Among 13 crystals that contain hafnium, the aim is to find one whose band gap equals 4.454 eV to within 0.200 eV. Candidates are calculated one after another with TPSS in VASP. The structures were taken from an earlier relaxation with PBE.

The candidates and their known mean atomic mass are listed in the table below.

```
candidate           mean atomic mass (u)
HfIrMo2O8 (C2/m)                      58
Zr3HfO8 (Amm2)                        48
Hf3SiO8 (C2/m)                        58
Hf2VN3 (I4/mmm)                       75
ZrHf3O8 (P-4m2)                       63
HfGeN2 (P4/nmm)                       70
Hf2WMoSi8 (C222)                      72
Ba3ZrHfSnO9 (Amm2)                    63
HfGeO4 (P-4m2)                        53
HfTaO4 (I4_1/a)                       71
Sr2HfSnO6 (P4/m)                      57
HfTiO4 (Pmma)                         48
BaSrHf2O6 (P4/mmm)                    68
```

Within crystals that contain hafnium, earlier results link a higher mean atomic mass to a smaller value of band gap in most cases. The candidates are chosen accordingly.

The first candidate is Hf2VN3, with a band gap of 0.000 eV. To raise the value, the next candidate is Sr2HfSnO6, with a lower mean atomic mass of 57 u. Its result is 3.400 eV. A straight line through the previous two results reaches the target at a mean atomic mass of about 51 u. Calculating HfGeO4, the closest remaining candidate at 53 u, gives 1.051 eV. The result for HfGeO4 moved away from the target, against the rule of thumb, so the mean atomic mass does not account for everything. The search continues. To raise the value, the next candidate is Zr3HfO8, with a lower mean atomic mass of 48 u. Its result is 4.259 eV. This crystal fulfils the condition, which concludes the search.